What share of Al replaced by Ga brings AlAgS2 (P3m1) to the wanted mean nearest-neighbour distance

At which share of Al replaced by Ga does the mean nearest-neighbour distance of AlAgS2 (P3m1) reach 2.415 Å, within 0.002 Å? Calculations with PBEsol in SIESTA answer this. The available settings are 0, 33.3, 66.7 and 100 %, and no other values can be run.

The search begins with a run at 100 %, which gives 2.444 Å. Next comes 66.7 %, which gives 2.420 Å. It is chosen because the first run, made at the extreme setting, gave a value that was too high, so only settings on the opposite side are left to try. The result improved without reaching the target. Continuing in the same direction to 33.3 % yields 2.414 Å. This meets the target of 2.415 Å within the tolerance, and the search ends.